Among 13 films that contain selenium, I looked for one with an electron affinity of 1.6 eV, give or take 0.1 eV. Each candidate was calculated separately with PBE0@PBE in GPAW 26.7.0. Structural relaxation was done separately, with PBEsol, before any of these values were calculated.

The table below lists the band gap of each candidate, as known from earlier calculations.

```
candidate         crystal structure                     film  band gap (eV)
ZnSe(110)                         –   8 Å, Se at the surface          3.635
Zn2Cd2TeSe3(010)                 Cm                    4.2 Å          3.967
Zn3SeS2(100)                   Imm2                    7.7 Å          4.196
MgZnSe2(11-20)                 P3m1                    4.1 Å          4.607
Zn4SeS3(010)                     Cm                    7.7 Å          4.438
Cd2TeSe(11-20)                 P3m1                    4.4 Å          3.655
MgCdSe2(110)                  I-42d                    4.2 Å          4.028
OsSbSe(010)                  P2_1/c                   12.6 Å          0.971
BaSeS3(001)                  P2_1/m                    6.8 Å          2.966
BaSeO3(010)                  P2_1/m                    8.5 Å          5.804
ZrGeSeO3(001)                     –  10 Å, Se at the surface          2.002
Mg6Te5Se(10-10)               P-3m1                    7.1 Å          2.366
Pb2SeS(110)                  P4/mmm                    6.0 Å          2.641
```

What helps here is that, in earlier results for films that contain selenium, a larger band gap has mostly come with a smaller electron affinity. So the band gap can guide which one to check. First up: MgZnSe2(11-20), with an electron affinity of 2.7 eV. Since the result is above the target, I picked a crystal with a larger band gap, BaSeO3(010) with 5.804 eV, and got 1.6 eV. This crystal fits 1.6 eV, which means the search is over after two runs.